**Finding the share of Te replaced by Se that gives Te (P3_121) a desired density**

Here the question is at which share of Te replaced by Se the density of Te (P3_121) comes to 6.9 g/cm³ (within 0.1 g/cm³). Calculations with LDA in GPAW provide the answer. Runs are available at 0, 33.3, 66.7, 83.3 and 100 % and at no other settings.

Beginning at 100 %, we find 5.7 g/cm³. Because the first run was already at a limit of the range and came out too low, the remaining choices all fall on one side. 66.7 % was next in line and produced 6.3 g/cm³.

The linear estimate based on the last two runs is about 33 %. Running at 33.3 %, the nearest setting on offer, gives 6.6 g/cm³. The last step went the right way but not far enough, so we continued to 0 %. This gives 6.9 g/cm³. This is close enough to 6.9 g/cm³ to satisfy the tolerance, and the search stops at this point.